## Searching sheets that contain selenium for a wanted electron affinity

Using r2SCAN+D4 in VASP, the electron affinity was calculated for one candidate at a time, to find which of 12 sheets that contain selenium reaches 3.758 eV, within 0.040 eV. The geometries used here come from an earlier relaxation with PBE+D3(BJ), not with the method that produced the tabulated values.

For reference, here is the band gap of every candidate, taken from previous calculations.

| candidate | form | band gap (eV) |
|---|---|---|
| BiSb3Te4Se2 | single layer | 0.930 |
| Bi4Se5S | 2 layers | 0.750 |
| Bi2TeSe2 | 3 layers | 0.913 |
| Bi4Te5Se | 2 layers | 0.725 |
| In3TeSeS | 2 layers | 1.371 |
| Bi2Sb4Te3Se6 | single layer | 1.041 |
| BiSbTeSe2 | single layer | 1.187 |
| As2Se3 | 2 layers | 0.910 |
| Bi2Se3 | 3 layers | 0.615 |
| GaSe | 4 layers | 1.565 |
| Ga2SeS | 4 layers | 1.834 |
| BiSb3Te3Se3 | 2 layers | 0.154 |

Earlier results for sheets that contain selenium show that those with a larger band gap mostly have a smaller electron affinity. This guides the choice of the next candidate.

The search begins with Bi2Se3, which gives 5.042 eV. Above the target, so the search turns to a larger band gap. For Ga2SeS, with a band gap of 1.834 eV, the result is 3.766 eV. That settles it. This crystal is the one looked for, after two runs in total.